## Log: minimum direct gap of SiSn3O8 (Cmmm) as a function of biaxial strain in the (100) plane

I am searching for the biaxial strain in the (100) plane that brings the minimum direct gap of SiSn3O8 (Cmmm) to 2.920 eV, within 0.030 eV. Each run is a GLLB-SC calculation in GPAW. The crystal structures had been relaxed with PBE before these calculations. For this, I am restricted to runs at 0, +1, +2 and +3 %.

At 0 % the result is 3.126 eV. My starting point was already at the end of the range, and the result there was too high. That leaves only one direction to go, so the next run was +2 %, which gave 2.718 eV. The last two runs, joined by a straight line, point to about +1.0 %. The closest I can take is +1 %, which gives 2.922 eV. Close enough to 2.920 eV. Search done.